Finding the biaxial strain in the (0001) plane that gives CdPbI4 (P3m1) a set minimum direct gap

FLEUR calculations with LDA guide the search. The target is a minimum direct gap of 1.758 eV for CdPbI4 (P3m1), within 0.010 eV. We vary the biaxial strain in the (0001) plane. PBE+D3(BJ) provides the relaxed structures. The calculations here start from them. Our data set gives results at 0, +1.2, +2.4 and +3.6 % only.

We begin with 0 %. This gives 2.006 eV. The first run used a setting at one end of the range and gave a value that is too high. Only settings on one side remain. The next run therefore uses +2.4 %, which gives 1.838 eV.

Fit a straight line to the last two points. It predicts the target at about +3.5 %. At +3.6 %, the nearest setting, we obtain 1.755 eV. The result is within the tolerance, so no further run is needed.